Which share of Ge replaced by Si gives GeSn (I-4m2) a lattice parameter a of 4.3496 Å, within 0.0030 Å? Runs with GFN1-xTB in tblite settle it. Calculations can be done at 0, 33.3, 66.7 and 100 % and at no other setting.

The search starts at 66.7 %, with a result of 4.3285 Å. This falls short of the target. To find the direction, a second run is made at 100 %. The result is 4.2450 Å. The last step moved away from the target, so the search turns to 33.3 % on the other side. It gives 4.3398 Å. The last step moved toward the target but fell short. A run further on, at 0 %, gives 4.3476 Å. That result is close enough to 4.3496 Å. The search stops after four runs.

Below are the runs in sequence, as described above.

```
share replaced (%)   a (Å)
66.7                4.3285
100                 4.2450
33.3                4.3398
0                   4.3476
```